This search goes through 16 crystals of four elements one at a time, calculating the effective electron mass with PBE in FLEUR, until one reaches 0.68 mₑ within 0.03 mₑ. The crystal structures had been relaxed beforehand with PBEsol.

Values of band gap already calculated for the candidates:

```
candidate,structure,band gap (eV)
Li2WGeO6,P4/m,1.75
Ga3InCd2O8,R-3m,1.43
ScGa2InO6,R3,2.87
LaScAl2O6,R32,3.78
YSc3InN5,Cmcm,0.42
Ba2TaBiO6,R-3,2.55
SrLiIn3P4,P-43m,0.49
LuYSc2O6,P4/mmm,2.51
AlGa2As2P,I-4m2,1.34
YScGaN3,P3m1,0.80
Sr2H2BrCl,P4mm,3.84
ScAlInN3,P3m1,1.70
SrSn2PbO6,P4/mmm,1.48
YSc2Al3N6,C2/m,0.71
Cs2LiGaCl6,R-3m,3.16
CaLaAlO4,I4mm,3.11
```

Among crystals of four elements, a larger band gap has mostly gone with a larger effective electron mass in earlier results. The search uses this as a guide.

The first candidate is AlGa2As2P, and its effective electron mass comes out as 0.09 mₑ.

Below target, hence a candidate with a larger band gap: Ba2TaBiO6, with 2.55 eV, giving 0.49 mₑ.

By a linear estimate the target sits at a band gap of about 3.12 eV, so the next candidate is CaLaAlO4, with 3.11 eV, the nearest of those left. Result: 0.66 mₑ.

This crystal is the one sought, and the search ends.